Which of 15 crystals that contain barium has an elastic constant C11 of 250.41 GPa, within 10.00 GPa? To find out, we calculate the elastic constant C11 with MACE-MPA-0 in MACE, one candidate at a time. Previous calculations provide a starting point: the mean nearest-neighbour distance of each candidate, shown here.

```
candidate	structure	mean nearest-neighbour distance (Å)
BaSrGe2O6	P4/mmm	2.10
BaAlCdSi2	P3m1	2.75
Ba2Ca2BiSbS	I4mm	3.04
Ba2ScBiO6	P4/mmm	2.28
Ba2SrBiP	P4/mmm	3.22
BaPbSO2	P4/mmm	2.49
BaSr2Ta3O9	P4/mmm	2.20
BaSr2Ti3O9	P-3m1	2.14
Ba2CaTa3O9	P4/mmm	2.20
BaEuTi2O6	P4/mmm	2.14
BaCa3	Fm-3m	3.92
BaLiPdH3	P6_3/mmc	2.04
Ba3GeO	Pm-3m	2.92
BaSrPt10	P6/mmm	2.79
Ba3Nb2SnO9	P4/mmm	2.25
```

Earlier results for crystals that contain barium offer a useful guide: those with a larger mean nearest-neighbour distance mostly have a lower elastic constant C11.

Ba2SrBiP goes first, and its elastic constant C11 comes out at 48.53 GPa. That falls short of the target, which points to a smaller mean nearest-neighbour distance. The choice is Ba2ScBiO6, with a mean nearest-neighbour distance of 2.28 Å, and it comes out at 216.90 GPa. On a straight line through the last two results, the target falls at a mean nearest-neighbour distance of about 2.09 Å. So we try BaSrGe2O6, the closest one left at 2.10 Å, and get 258.08 GPa. That settles it: this crystal is the one we were after.